The target is a band gap of 1.01 eV for CdSe (zinc blende), within 0.01 eV. The setting to vary is the isotropic strain. Each run uses r2SCAN in the unnamed plane-wave code. The choice of setting is limited to 0, +0.5, +1, +1.5, +2, +2.5 and +3 %.

The calculation at +2.5 % comes first. It gives 0.87 eV. Too low. One point cannot show the direction. We try +1 % and get 0.97 eV. A linear estimate from the last two runs gives about +0.40 %. The closest setting we can use is +0.5 %. The result is 1.01 eV. The value lies within the tolerance, so we stop.